This search covers 9 crystals of space group P-43m and targets a mean nearest-neighbour distance of 2.14 Å within 0.03 Å. The mean nearest-neighbour distance is calculated for each candidate in turn, with PET-MAD-S 1.6+D3(BJ) in UPET.

The table below gives the known mean atomic mass of every candidate.

| candidate | mean atomic mass (u) |
|---|---|
| Hg4Te3Se | 158.02 |
| Be4Te3Se | 62.23 |
| Cd4Te3Se | 113.93 |
| Hg3PbTe4 | 164.92 |
| Ga4PN3 | 43.99 |
| GaIn3P4 | 67.26 |
| B4SbP3 | 32.24 |
| Al4AsP3 | 34.47 |
| Zn4Te3S | 84.55 |

Earlier results for crystals of space group P-43m show that those with a higher mean atomic mass mostly have a larger mean nearest-neighbour distance, which guides our choice among them.

1. The first result, for Cd4Te3Se, is 2.73 Å.
2. To bring the value down, the search moves to a lower mean atomic mass and takes B4SbP3 (32.24 u), which gives 2.01 Å.
3. Fitting a straight line to the last two results gives a mean atomic mass near 46.99 u. Running Ga4PN3, at 43.99 u, yields 2.03 Å.
4. The value is too low, and Be4Te3Se, having a higher mean atomic mass of 62.23 u, is therefore examined. It gives 2.33 Å.

The search closes here with no crystal found. Based on the results and the search rule, the wanted crystal should have a mean atomic mass between 43.99 u and 62.23 u. No remaining candidate lies there, and the nearest value came from Ga4PN3, with 2.03 Å.